Goal: find among 14 crystals that contain sulfur a crystal whose band gap is 1.103 eV, within 0.080 eV. Each candidate was calculated separately with PBE+D3(BJ) in Quantum ESPRESSO.

Each candidate's mean atomic mass was available before the search:

| candidate | structure | mean atomic mass (u) |
|---|---|---|
| La2SeS2 | P-3m1 | 84.2 |
| GeS2 | Fdd2 | 45.6 |
| Sb4Se3S3 | Pmn2_1 | 82.0 |
| Sb2S2IBr | Pmn2_1 | 85.7 |
| AgSO3F | C2/m | 34.5 |
| Ga8Te3Se3S2 | Pm | 77.6 |
| CdS | zinc blende | 72.2 |
| GaTlS2 | P3m1 | 84.6 |
| Bi4Te3S3 | Cm | 131.5 |
| Al4Se3S | Pm | 47.1 |
| GaInS2 | P6_3mc | 62.2 |
| HgSbS3 | P-1 | 83.7 |
| AuSbS2 | P4mm | 95.7 |
| Sb8SeS11 | Pm | 70.3 |

Among crystals that contain sulfur, a higher mean atomic mass had mostly gone with a smaller band gap in earlier results, and we chose candidates accordingly.

For HgSbS3, the first candidate, the result was 0.773 eV. Since the result was too low, we chose CdS, with a lower mean atomic mass (72.2 u). Its result was 1.083 eV. The result was within the tolerance, and the search ended with this crystal.